This section locates, by PBEsol calculations in VASP 6.6.1, the thickness of a film with (11-20) faces for which the ionisation energy of YZnPO (R-3m) equals 4.170 eV within 0.030 eV. Calculations are available only at 3.8, 5.8, 7.7 and 9.6 Å.

A first run at 7.7 Å returns 4.244 eV. A single run leaves the direction open, and the value is above the target. We therefore calculate at 9.6 Å as well and obtain 4.162 eV. This result lies within the tolerance, which ends the search after two runs.